# Which strain along [100] under uniaxial stress brings the volume per atom of Bi2SeO2 (I4/mmm) to its target value

At what strain along [100] under uniaxial stress does the volume per atom of Bi2SeO2 (I4/mmm) come to 18.240 Å³, within 0.010 Å³? To answer this, we ran calculations with LDA in CP2K 2026.2 at a sequence of settings. The set of settings we were able to run comprises -1.5, -0.75, 0, +0.75 and +1.5 % and nothing else.

We began at 0 % and obtained 18.132 Å³. Since stretching a crystal usually gives it more volume, and the value found so far was too low, the search shifted to +0.75 %, where the result was 18.183 Å³. From a linear estimate based on the last two runs we expected the target at about +1.59 %, so we ran at +1.5 %, the closest setting available, and obtained 18.235 Å³. This lies within the tolerance, so the search ended here after three runs.